### Determining the thickness of a film with (010) faces that yields a target electron affinity in MgSiN2 (Pna2_1)

The aim is to determine the thickness of a film with (010) faces at which the electron affinity of MgSiN2 (Pna2_1) reaches 2.51 eV to within 0.01 eV. The question is addressed through calculations with PBE in Quantum ESPRESSO 7.5. Runs were possible at 6.5, 9.7, 13 and 16.2 Å only, and the discussion below is confined to these settings.

Beginning at 9.7 Å, the first run returns 2.59 eV.

The result is too high. Since one run alone does not indicate the direction in which to proceed, a further calculation follows at 16.2 Å, which yields 2.47 eV.

The target therefore lies between the results at 9.7 Å and 16.2 Å, so the next calculation is made at 13 Å, between these two settings. It gives 2.51 eV.

The deviation from the target is within the tolerance. The search is accordingly complete after three runs.